We looked for a change in volume per atom of 3.89 %, within 0.20 %, among 11 point defects in crystals that contain nitrogen. One candidate at a time was calculated with MACE-MPA-0 in MACE 0.3.16.

Earlier calculations provide the distance to the site's neighbours for every candidate. These values are given in the following table.

```
candidate  crystal structure                      defect  mean distance to neighbours (Å)
ScN                rock salt   V-doped, cell of 32 atoms                           2.1603
Hf4CN2                 I-4m2  As-doped, cell of 35 atoms                           2.5035
In2AsN                   R3m  Sn-doped, cell of 28 atoms                           2.2716
TaNb4N5                 Amm2                       20% F                           2.6166
Y6AlInN8                C2/m                     12.5% C                           2.3847
TaWN2                 Pmc2_1                       25% C                           2.2066
HfCr3N4                Pm-3m  Zr-doped, cell of 32 atoms                           2.2255
Sc5AlN6                 P2/m   O-doped, cell of 24 atoms                           2.2703
YScAlInN4                 Cm   O-doped, cell of 32 atoms                           2.4106
ZrTi4N5                 I4/m   C-doped, cell of 30 atoms                           2.1359
ScHfCN                   R3m                     14.3% O                           2.3385
```

The search is guided by a trend seen in earlier results for point defects in crystals that contain nitrogen. In these, a larger distance to the site's neighbours is mostly accompanied by a larger change in volume per atom.

1. The first calculation, for TaWN2 with 25% C, gave 1.60 %.
2. To raise the result, the next candidate needed a larger distance to the site's neighbours. Sn-doped In2AsN, with 2.2716 Å, gave 0.44 %.
3. Sn-doped In2AsN did not follow the rule of thumb, since its result lay further from the target. The distance to the site's neighbours is thus only a partial guide. Since the value was below the target, we chose a crystal with a larger distance to the site's neighbours. The choice was Y6AlInN8 with 12.5% C, at 2.3847 Å, which gave 2.72 %.
4. A linear estimate from the last two results places the target near a distance to the site's neighbours of 2.4427 Å. The closest remaining candidate is O-doped YScAlInN4 (2.4106 Å), which gave 1.58 %.
5. The value for O-doped YScAlInN4 moved away from the target, which the rule of thumb did not predict. Other factors besides the distance to the site's neighbours are involved. With the result below the target, we turned to As-doped Hf4CN2, whose distance to the site's neighbours of 2.5035 Å is larger. It yielded 3.76 %.

It is therefore the crystal that was looked for. The search required five runs.